**Picking one of the crystals of four elements by its shear modulus**

The task is to find which of 10 crystals of four elements has a shear modulus of 52 GPa, within 2 GPa. The shear modulus is calculated one candidate at a time with SevenNet-0 in SevenNet 0.13.0.

We already have the formation energy of each candidate from previous calculations. They are:

| candidate | formation energy (eV/atom) |
|---|---|
| Ta3NbCr2C6 (P3) | 0.03 |
| GaIn2BiO6 (R3) | -1.52 |
| ZrTa5Si3C3 (Cm) | -0.55 |
| CoNi2PtSi8 (Cm) | -0.42 |
| Ga2SiGeO7 (Cm) | -2.04 |
| Mg2Al3InO8 (Cm) | -2.64 |
| KLiTa2O6 (Cmmm) | -2.65 |
| Sc2PdPtBi2 (R3m) | -0.90 |
| TiVMoN3 (P3m1) | -1.01 |
| Al4NiAgRu2 (R-3m) | -0.53 |

A helpful pattern from earlier work on crystals of four elements is that those with a higher formation energy mostly have a lower shear modulus. We can use that to decide which candidate to try.

The first candidate is GaIn2BiO6, and its shear modulus comes out at 49 GPa. Since the value falls short, the next candidate is Ga2SiGeO7, whose formation energy of -2.04 eV/atom is lower. The result is 53 GPa. That is close enough to 52 GPa, so the search stops with this crystal.